Crystals of three elements: selection by volume per atom

Which of 16 crystals of three elements has a volume per atom of 28.6 Å³, within 0.8 Å³? To answer this, the volume per atom is calculated for one candidate at a time with PBE in VASP. Each candidate's mean atomic mass, known beforehand, is given in the following table.

| candidate | structure | mean atomic mass (u) |
|---|---|---|
| MgIr2H2 | P-3m1 | 82 |
| AlGa2Sb3 | P6_3mc | 89 |
| HfTi5N6 | P-3m1 | 42 |
| PrGaSe2 | P6_3/mmc | 92 |
| CaZr2N3 | P6/mmm | 44 |
| ZrTi3C4 | P4/mmm | 35 |
| InAsS4 | P4/mmm | 53 |
| HfTi2S4 | P4/mmm | 57 |
| TaBiS3 | R-3c | 97 |
| Zr3AlN3 | P6_3/m | 49 |
| Mg2Ge2N | P4mm | 42 |
| YGeF5 | F-43m | 37 |
| Na4Y3N | Pm-3m | 47 |
| AlGaO3 | R32 | 29 |
| CrAu3P | Pm-3m | 135 |
| K3TaO3 | Cmcm | 49 |

Guided by earlier results for crystals of three elements, in which a higher mean atomic mass mostly came with a larger volume per atom, the search picks its candidates accordingly.

1. The first candidate is Na4Y3N, with a calculated volume per atom of 25.2 Å³.
2. A higher mean atomic mass is needed after this low result, and HfTi2S4, at 57 u, is calculated next, giving 18.0 Å³.
3. The rule of thumb fails for HfTi2S4, whose result moved away from the target, indicating that the mean atomic mass does not account for everything. More candidates follow. Because the last result is too low, PrGaSe2 is chosen next for its higher mean atomic mass, 92 u. It yields 28.5 Å³.

Since its value falls within the tolerance, this crystal is the one sought.